## Finding the pressure that gives Ti2MnOs (Heusler) the wanted maximum atomic spin moment

The question is simple to state: what pressure gives Ti2MnOs (Heusler) a maximum atomic spin moment of 0.64 μB, to within 0.01 μB? Calculations with PBE in the unnamed plane-wave code provide the answer. The settings at which I am able to carry out runs are 0, 1.5, 3, 4.5 and 6 GPa.

A run at 0 GPa comes first, and it yields 0.74 μB.
Since I began at an extreme setting and the value was too high, every remaining candidate lies on one side of it. I therefore move to 3 GPa and obtain 0.69 μB.
Fitting a straight line through the two latest runs, I estimate 6.0 GPa. At 6 GPa, the closest setting available, the value is 0.64 μB.
At 6 GPa the value is 0.64 μB, which meets the target of 0.64 μB. This took three runs.

For reference, here are all the runs from this section, in the order I carried them out.

| pressure (GPa) | max. spin moment of an atom (μB) |
|---|---|
| 0 | 0.74 |
| 3 | 0.69 |
| 6 | 0.64 |